Target density for Al3InO6 (Cm): a search over the biaxial strain in the (010) plane

To find the biaxial strain in the (010) plane for which the density of Al3InO6 (Cm) is 4.544 g/cm³ (within 0.008 g/cm³), I ran a series of r2SCAN calculations in VASP. Only 0, +0.8, +1.6 and +2.4 % can be used as settings.

The first run, at +2.4 %, gives 4.435 g/cm³. I found the value to be too low. As stretching a crystal usually lowers its density, the next setting to try was +1.6 %, and it gave 4.488 g/cm³.

Drawing a straight line through the two most recent results puts the target at roughly +0.75 %. The nearest setting I can use is +0.8 %. It gives 4.541 g/cm³. That is close enough to the target of 4.544 g/cm³, and no further runs were needed.